The target is a Young's modulus of 69 GPa, within 6 GPa. The candidates are 11 crystals of space group Pm. They are calculated one after the other with MACE-MPA-0 in MACE 0.3.16.

Below are the candidates with their volume per atom, taken from earlier calculations.

| candidate | volume per atom (Å³) |
|---|---|
| Ta2NbPN2 | 13.532 |
| Ce2LuYO6 | 14.410 |
| Ga3In3Sb2As4 | 28.785 |
| Nb3WC2N2 | 10.979 |
| MgZn5Se3S3 | 22.471 |
| Cu2AgPd3Sn2 | 16.300 |
| MgGaInSnN4 | 14.106 |
| Li4Cd2SiGeO8 | 11.967 |
| CoPd3SiGe3 | 15.161 |
| Ni3RuSi4 | 12.624 |
| TiNi3Si3Ge | 13.354 |

Earlier results for crystals of space group Pm show that a larger volume per atom mostly goes with a lower Young's modulus. This guides the choice among these candidates. The first candidate is Ga3In3Sb2As4. Its Young's modulus comes out at 57 GPa. This is too low. The next candidate should have a smaller volume per atom. MgZn5Se3S3, at 22.471 Å³, gives 68 GPa. Its result meets the target of 69 GPa. This crystal is the answer.